Reaching a target density in Si2GeN4 (P2_1/m) by adjusting the biaxial strain in the (001) plane

This section asks what biaxial strain in the (001) plane brings the density of Si2GeN4 (P2_1/m) to 4.10 g/cm³. A tolerance of 0.01 g/cm³ applies, and the calculations use PET-OMAD-S in UPET. No settings other than -3, -2, -1 and 0 % can be run.

The search begins at 0 %, which yields 3.95 g/cm³. So far the value is too low. The relevant fact is that stretching a crystal usually lowers its density. Accordingly, -1 % is tried next. Its result is 4.00 g/cm³. Drawing a straight line through the two latest points places the target near -3.0 %. The run is made at -3 %, the nearest available setting, and gives 4.11 g/cm³. This result is within the tolerance. No further run is needed.